Searching crystals of four elements for a chosen minimum direct gap

We have 12 crystals of four elements. We want one with a minimum direct gap of 1.62 eV, give or take 0.07 eV. Each candidate is calculated separately with LDA in GPAW. For each candidate, the volume per atom has been calculated before. These values are collected below.

```
candidate   structure  volume per atom (Å³)
MgZnCdTe3        P3m1                  30.5
Ga3InSeS3        P3m1                  22.5
MgCdGe2P4         I-4                  21.5
ZnCdTeSe          R3m                  26.8
ZrHfNi2Sn2        R3m                  17.9
LaTaSn2O6       Fm-3m                  15.3
HfSnPb2O6      P4/mmm                  13.3
Mg4TeSeS2        P3m1                  25.0
ZrTiPb2O6      P4/mmm                  12.8
Y2ScAlN4        P-42m                  14.4
LaLuSc2O6       P-3m1                  13.5
GaBAsN          P-6m2                  15.6
```

Here is a useful pattern from earlier results. Among crystals of four elements, the minimum direct gap is mostly smaller when the volume per atom is larger. This guides the search.

The search starts at ZnCdTeSe. There the minimum direct gap is 0.64 eV. The target is higher than this. We move to a crystal with a smaller volume per atom. That is ZrHfNi2Sn2, at 17.9 Å³. The result is 0.93 eV. The value lies below the target. The next candidate should have a smaller volume per atom. ZrTiPb2O6 has 12.8 Å³, and it gives 1.58 eV. Here we have found the crystal we were looking for. No more candidates need checking.